**Controlling the formation energy of GeO2 (P4_12_12) with the share of Ge replaced by Si**

We want to find the share of Ge replaced by Si at which the formation energy of GeO2 (P4_12_12) reaches -2.0056 eV/atom, within 0.0600 eV/atom. To answer this, we run PBE calculations in GPAW 26.7.0. We are restricted here to a fixed set of settings, namely 0, 25, 50, 75 and 100 %.

We start with 25 % and obtain -1.8404 eV/atom. The value is above the target. With only one run we cannot yet tell the direction, so we try 0 % next, which gives -1.5660 eV/atom. Fitting a straight line to the last two points, we expect the target at roughly 40 %. The closest available choice, 50 %, yields -2.1156 eV/atom. No available setting meets the target of -2.0056 eV/atom. It lies between the results for the neighbouring settings 25 % and 50 %, yet both miss it by more than the tolerance. The best we can offer is 50 %, which gives -2.1156 eV/atom, and a linear interpolation puts the target at roughly 40 %.

Let us collect the runs from this section in one table, keeping the order in which they were done.

| share replaced (%) | formation energy (eV/atom) |
|---|---|
| 25 | -1.8404 |
| 0 | -1.5660 |
| 50 | -2.1156 |